Using PBE0@PBE in GPAW, we will calculate the minimum direct gap of 11 crystals that contain caesium one by one until we find one at 6.637 eV, allowing a deviation of 0.200 eV. For the geometry, the structures were taken as relaxed earlier with PBEsol.

The mean atomic mass of each candidate is already known, as listed in the table below.

| candidate | structure | mean atomic mass (u) |
|---|---|---|
| CsLiH2O2 | Pm | 29 |
| Cs3I2Br | C2/m | 122 |
| Cs6Cl4O | R-3c | 87 |
| CsMgCl3 | P6_3/mmc | 53 |
| Cs2LuAgI6 | Fm-3m | 131 |
| Cs2Ca2BrCl5 | Cmmm | 60 |
| CsI3 | Pnma | 128 |
| Cs6ZnSnTe6 | Cm | 125 |
| Cs2Pb2Br5Cl | Fmm2 | 112 |
| Cs3NbO8 | I-42m | 52 |
| Cs2O | R-3m | 94 |

Since earlier results for crystals that contain caesium show that a higher mean atomic mass mostly comes with a smaller minimum direct gap, the mean atomic mass gives us a hint about where to look. As a first try, CsMgCl3 gives 7.529 eV. Because the result is too high, we choose Cs2Ca2BrCl5, whose mean atomic mass of 60 u is higher. Its result is 7.205 eV. That is too high, so next is a crystal with a higher mean atomic mass: Cs2O, at 94 u. It gives 3.635 eV. This is too low, so a crystal with a lower mean atomic mass is taken next: Cs6Cl4O, with 87 u. It gives 4.462 eV. So far the search has not found a match. From the results and the rule that guided the search, the crystal we want should have a mean atomic mass between 60 u and 87 u, yet none of the remaining candidates falls in that range. The closest result came from Cs2Ca2BrCl5, with 7.205 eV.